## Screening crystals of space group Cc by minimum direct gap: a guide for beginners

In this example we have 9 crystals of space group Cc and want to find one whose minimum direct gap is 2.1 eV, within 0.2 eV. The minimum direct gap is calculated for one candidate at a time, using HSE06@PBE in GPAW. The geometry of each crystal was taken from a previous relaxation, which used LDA as its method.

For each candidate the mean atomic mass is known in advance, as the following table shows.

```
candidate  mean atomic mass (u)
In2Te3                   122.49
HfSiN2O                   50.12
SiO2                      20.03
SiGeN2O                   28.95
Zn3SeS2                   56.54
Ga2O3                     37.49
Ga2InP3                   57.86
Li2TeO3                   31.58
Li2SO3                    15.66
```

Earlier results for crystals of space group Cc show that those with a higher mean atomic mass mostly have a smaller minimum direct gap, and we can use this to guide our choice.

A first calculation for HfSiN2O gives 5.0 eV.

Since the result is too high, the next candidate should have a higher mean atomic mass. Ga2InP3, at 57.86 u, gives 2.4 eV.

This is too high, so we next try a crystal with a higher mean atomic mass: In2Te3, whose mean atomic mass is 122.49 u. It gives 1.1 eV.

At this point the search has come to an end without a match. Judging from the results so far and the rule that guided the search, the crystal we are looking for should have a mean atomic mass between 57.86 u and 122.49 u. However, none of the candidates we have not yet tried falls in that range, so there is nothing left to test. The closest result we obtained was that of Ga2InP3, at 2.4 eV, after three runs in total.